Target: minimum direct gap of AlP (zinc blende) equal to 3.190 eV ± 0.010 eV, varying the biaxial strain in the (001) plane. Method: PBE, run in FLEUR. All calculations use structures previously relaxed with PBEsol. Runs can be performed at -1, -0.5, 0, +0.5 and +1 %, and at no other setting.

The first run, at 0 %, gives 3.268 eV.

The value is above the target. To find which way the setting must move, a second run is made at -1 %, which gives 3.316 eV.

Wrong direction. Next run at +1 %, on the opposite side: 3.122 eV.

From the last two runs a linear estimate gives about +0.30 %, so the next run is at +0.5 %, the nearest setting to it. It returns 3.195 eV.

The tolerance is met, and no further runs are needed. The search took four runs.